Among 12 point defects in crystals that contain tin, a crystal with a maximum gap near the Fermi level of 0.44 eV, to within 0.10 eV, was sought. Candidates were calculated one after another with r2SCAN, using the unnamed plane-wave code. Earlier calculations had already provided the distance to the site's neighbours for each candidate, as shown below.

```json
[
  {"candidate": "Cd2SnO4", "crystal structure": "Pbam", "defect": "Al-doped, cell of 28 atoms", "mean distance to neighbours (Å)": 1.96},
  {"candidate": "ZnSnO3", "crystal structure": "R-3", "defect": "Ge-doped, cell of 40 atoms", "mean distance to neighbours (Å)": 2.27},
  {"candidate": "Si2Ge3SnN8", "crystal structure": "Pm", "defect": "S-doped, cell of 28 atoms", "mean distance to neighbours (Å)": 2.29},
  {"candidate": "Cu2SnS3", "crystal structure": "Cc", "defect": "25% Zn", "mean distance to neighbours (Å)": 2.36},
  {"candidate": "Sr4SnO6", "crystal structure": "R-3c", "defect": "Ge-doped, cell of 44 atoms", "mean distance to neighbours (Å)": 1.97},
  {"candidate": "MgSnO3", "crystal structure": "R-3", "defect": "Li-doped, cell of 40 atoms", "mean distance to neighbours (Å)": 2.22},
  {"candidate": "ZnAg2SnS4", "crystal structure": "I-42m", "defect": "Br-doped, cell of 32 atoms", "mean distance to neighbours (Å)": 2.81},
  {"candidate": "Mg2SiSnO6", "crystal structure": "R3", "defect": "Ge-doped, cell of 70 atoms", "mean distance to neighbours (Å)": 1.91},
  {"candidate": "BaAu2SnS4", "crystal structure": "C222_1", "defect": "Pb-doped, cell of 32 atoms", "mean distance to neighbours (Å)": 2.57},
  {"candidate": "SnPb2TeSe2", "crystal structure": "Immm", "defect": "Na-doped, cell of 30 atoms", "mean distance to neighbours (Å)": 3.11},
  {"candidate": "HfSn3SeS7", "crystal structure": "R3m", "defect": "Ga-doped, cell of 48 atoms", "mean distance to neighbours (Å)": 2.52},
  {"candidate": "Si3Ge2SnN8", "crystal structure": "Pm", "defect": "Al-doped, cell of 42 atoms", "mean distance to neighbours (Å)": 1.89}
]
```

Earlier results for point defects in crystals that contain tin showed that those with a larger distance to the site's neighbours mostly had a smaller maximum gap near the Fermi level, and this guided the choice of candidates.

Ge-doped Sr4SnO6 was calculated first, and its maximum gap near the Fermi level was found to be 3.60 eV.

Being too high, the result led to the choice of Br-doped ZnAg2SnS4, a crystal with a larger distance to the site's neighbours of 2.81 Å, which yielded 0.25 eV.

To raise the result, a candidate with a smaller distance to the site's neighbours was selected, namely Pb-doped BaAu2SnS4 (2.57 Å). It gave 0.62 eV.

The search ended without a match. The results so far, together with the rule that guided the search, placed the distance to the site's neighbours of the wanted crystal between 2.57 Å and 2.81 Å, but none of the untried candidates had a distance to the site's neighbours in that range. The closest result was that of Pb-doped BaAu2SnS4, at 0.62 eV.